Finding the pressure that gives MgTiO3 (R-3) the wanted minimum direct gap

This page tracks a search: what pressure brings the minimum direct gap of MgTiO3 (R-3) to 3.71 eV, to within 0.01 eV? The calculations use PBE in FLEUR MaX-R8.1. A relaxation with PBEsol provides the crystal structures for these calculations. We pick the answer from 0, 2.5, 5 and 10 GPa, because those are the only settings we can run.

At 2.5 GPa, the first calculation yields 3.68 eV. The value is too low. With only one run we cannot tell the direction, so a second run at 10 GPa follows and gives 3.75 eV. Fitting a straight line to the last two runs puts the target near 5.7 GPa. We take 5 GPa, the closest setting, which yields 3.71 eV. This lies within the tolerance, so the search stops here after three runs.

The table gives the full list of runs in the order in which they were made.

| pressure (GPa) | minimum direct gap (eV) |
|---|---|
| 2.5 | 3.68 |
| 10 | 3.75 |
| 5 | 3.71 |